## Effect of biaxial strain in the (001) plane on the mean nearest-neighbour distance of LaTa2AlSe8 (C2)

We want the biaxial strain in the (001) plane at which LaTa2AlSe8 (C2) has a mean nearest-neighbour distance of 2.534 Å, to within 0.001 Å. The runs below use PBE in VASP 6.6.1. Only the settings 0, +1.5, +3 and +4.5 % can be used here, so any value in between has to be judged from these runs.

The first run, at 0 %, gives 2.529 Å. At this point the result is too low. It is known that stretching a crystal usually moves its atoms apart. Following that, the next run uses +3 %, and the value there is 2.537 Å. A straight line through the last two runs reaches the target at about +1.9 %. The nearest available setting is +1.5 %, which gives 2.534 Å. This falls inside the tolerance, so no further runs are needed. In total the search took three runs.